The goal is to find, among 12 crystals of space group Pm that contain germanium, a crystal whose density of states near the Fermi level is 0.290 states/eV per atom to within 0.010 states/eV per atom. The density of states near the Fermi level was computed with PBE in VASP, candidate by candidate. Structural relaxation was done separately, with PBEsol, before any of these values were calculated. The table lists the mean atomic mass of each candidate, which was known beforehand:

| candidate | mean atomic mass (u) |
|---|---|
| Ni3PtSi2Ge2 | 71.6 |
| HfTaSiGe | 115.0 |
| TiCoNi2Ge4 | 64.3 |
| ZrTi3Si3Ge | 49.0 |
| PdRu3Si3Ge | 70.8 |
| Ti3NbSi3Ge | 49.2 |
| Ti3TaSi3Ge | 60.2 |
| Ti3VSi3Ge | 43.9 |
| PdPt3SiGe3 | 117.2 |
| PdIr3Si3Ge | 105.0 |
| Ni3PtSi3Ge | 66.0 |
| LiAg5Ge2 | 86.4 |

Among crystals of space group Pm that contain germanium, the earlier data show mean atomic mass and density of states near the Fermi level mostly moving in opposite directions: a higher mean atomic mass usually means a lower density of states near the Fermi level. The choice of candidates follows that. The first calculation is for PdRu3Si3Ge. It gives 0.487 states/eV per atom. That's too high, so next is a crystal with a higher mean atomic mass: PdIr3Si3Ge, at 105.0 u. It gives 0.234 states/eV per atom. That's too low, so next is a crystal with a lower mean atomic mass: LiAg5Ge2, at 86.4 u. It gives 0.271 states/eV per atom. A straight line through the last two results puts the target at a mean atomic mass of about 76.8 u. Of the candidates left, Ni3PtSi2Ge2 is closest (71.6 u), and it gives 0.297 states/eV per atom. This crystal fits 0.290 states/eV per atom, which means the search is over after four runs.